Which of these 9 films that contain cadmium reaches an electron affinity of 5.059 eV, within 0.020 eV? We find out by running PBE in VASP 6.6.1 on one candidate after another.

We start from known values. Earlier calculations give the following band gaps:

<table>
<tr><th>candidate</th><th>crystal structure</th><th>film</th><th>band gap (eV)</th></tr>
<tr><td>Zn2CdO3(100)</td><td>C2</td><td>15.3 Å</td><td>0.565</td></tr>
<tr><td>Cd5Te3Se2(010)</td><td>Cm</td><td>9.1 Å</td><td>1.343</td></tr>
<tr><td>CdSe2(001)</td><td>Pa-3</td><td>6.7 Å</td><td>0.809</td></tr>
<tr><td>MgCd2SeS2(11-20)</td><td>P3m1</td><td>4.2 Å</td><td>2.414</td></tr>
<tr><td>HgCdTe2(11-20)</td><td>R3m</td><td>7.1 Å</td><td>0.991</td></tr>
<tr><td>Zn2Cd2Te3Se(11-20)</td><td>R3m</td><td>6.7 Å</td><td>1.500</td></tr>
<tr><td>MgCdSeS(11-20)</td><td>P3m1</td><td>6.3 Å</td><td>2.263</td></tr>
<tr><td>K2CdSiSe4(100)</td><td>I-4</td><td>3.8 Å</td><td>1.586</td></tr>
<tr><td>ZnCdO2(11-20)</td><td>R3m</td><td>3.4 Å</td><td>1.528</td></tr>
</table>

Earlier results for films that contain cadmium show that those with a larger band gap mostly have a smaller electron affinity. We use this to guide the choice. We begin with Zn2Cd2Te3Se(11-20), which gives 3.852 eV. Too low, so we move to a smaller band gap and try CdSe2(001) (0.809 eV), which gives 4.263 eV. The value is too low. Going to a smaller band gap, the next candidate is Zn2CdO3(100) at 0.565 eV, giving 5.057 eV. This crystal meets the target, and we stop after three runs.